**Matching a target lattice parameter c of Ni2Ge (P6_3/mmc) through adjustment of the pressure**

This section seeks the pressure for which Ni2Ge (P6_3/mmc) attains a lattice parameter c of 4.88 Å, allowing a deviation of 0.01 Å. The lattice parameter c is calculated with PBEsol using Quantum ESPRESSO 7.5. Runs were possible at 0, 5, 10, 15 and 20 GPa only, and the discussion below is confined to these settings.

A first run is made at 0 GPa, yielding 5.01 Å. At 5 GPa, the calculation gives 4.96 Å. This setting was selected because the preceding value was too high and because pressure usually shortens the lattice parameters. A linear estimate based on the last two runs places the target near 13.0 GPa. The closest setting that can be used is 15 GPa, and there the result is 4.88 Å. The deviation from the target is within the tolerance. The search is accordingly complete after three runs.